**Tuning the mean nearest-neighbour distance of SrCaO2 (R-3m) through the biaxial strain in the (0001) plane**

The question here is which biaxial strain in the (0001) plane brings the mean nearest-neighbour distance of SrCaO2 (R-3m) to 2.4917 Å within 0.0020 Å. It is answered with r2SCAN calculations in VASP. The choice is limited to -2, -1, 0, +1 and +2 %, because runs were possible only at these settings.

The search begins at 0 %, and the result there is 2.4727 Å.

Up to this point the value was too low. It is known that stretching a crystal usually moves its atoms apart, so the search moved to +2 % and obtained 2.4971 Å.

The target lies between the results at 0 % and +2 %, so the next run is at +1 %, between them. It gives 2.4849 Å.

The neighbouring settings +1 % and +2 % gave results on either side of 2.4917 Å, but neither came within the tolerance. The closer of the two was +2 %, with 2.4971 Å. A straight line between the two results reaches 2.4917 Å at about +1.6 %.